Screening films that contain platinum for a given surface energy

Which of 13 films that contain platinum has a surface energy of 0.749 J/m², within 0.050 J/m²? The surface energy is calculated with PET-OMAD-S in UPET 0.3.1, one candidate at a time.

Earlier calculations give the mean nearest-neighbour distance of each candidate, as listed below.

```
candidate,crystal structure,film,mean nearest-neighbour distance (Å)
LiCdPtSn(110),F-43m,6.9 Å,2.7643
BaPtSi3(100),I4mm,8.8 Å,2.5926
ZnPt(110),P4/mmm,6.1 Å,2.6147
Cu2Pt(010),P2_1/m,6.8 Å,2.4951
Pt2SiGe(001),P2_1/c,3.7 Å,2.4134
BaPtAs(001),P2_13,13.4 Å,2.6967
Mg2Pt(101),I4/mcm,6.3 Å,2.6180
PdPtSi(10-10),P-62m,11.1 Å,2.4163
PtSb(10-10),NiAs type,14.6 Å,2.7230
AuPtSn2(11-20),P-3m1,6.4 Å,2.6859
Al2PtRh(110),P4/mmm,11.0 Å,2.5381
PtGe(100),Pnma,8.6 Å,2.4697
NiPtSi2(010),Pmc2_1,5.9 Å,2.3043
```

Within films that contain platinum, mean nearest-neighbour distance and surface energy mostly move in opposite directions in earlier results, with a larger mean nearest-neighbour distance giving a lower surface energy. This guides which candidate comes next. First up is Mg2Pt(101), with a result of 1.136 J/m². That is too high, so a crystal with a larger mean nearest-neighbour distance comes next: PtSb(10-10), with 2.7230 Å. It gives 0.667 J/m². A linear estimate puts the target near a mean nearest-neighbour distance of 2.7046 Å, so BaPtAs(001), the nearest remaining at 2.6967 Å, comes next. The result is 0.746 J/m². This crystal is the one that was looked for, so the search ends here.